Which of 14 crystals that contain aluminium has a Young's modulus of 202.4 GPa, within 8.0 GPa? To find out, I calculated the Young's modulus for one candidate at a time. I used r2SCAN in the unnamed code. For each candidate, the formation energy is already known from earlier work. The table shows these values.

| candidate | structure | formation energy (eV/atom) |
|---|---|---|
| Al2Ni3Pt3 | Fmmm | -0.636 |
| Al4Co2AgRu | I4/mmm | -0.438 |
| Al3GaO6 | R-3 | -2.912 |
| Al6Sb3AsP2 | P31m | -0.409 |
| AlGaInP3 | Cm | -0.524 |
| TaAl10W | P312 | -0.193 |
| AlNiCu2 | F-43m | -0.270 |
| Al2CuRh | P4/mmm | -0.699 |
| Al2CuIr | P4/mmm | -0.636 |
| Al4GaIr5 | P4/mmm | -0.911 |
| Zr2HfAlN | Cmcm | -1.084 |
| AlCuAg | half-Heusler | 0.128 |
| NbAl6W | Cmmm | -0.309 |
| AlRuO3 | cubic perovskite | -1.418 |

We use a trend to guide the search. For crystals that contain aluminium, earlier results link a higher formation energy to a lower Young's modulus in most cases.

For the first run, I chose Al4GaIr5. Its calculated Young's modulus is 278.0 GPa.

The value lies above the target. A crystal with a higher formation energy is therefore next. This is AlNiCu2, at -0.270 eV/atom. The result is 124.7 GPa.

This is too low. The next choice is Al2CuRh, which has a lower formation energy of -0.699 eV/atom. Its result is 204.4 GPa.

The result lies within the tolerance. This crystal is the answer, found after three runs.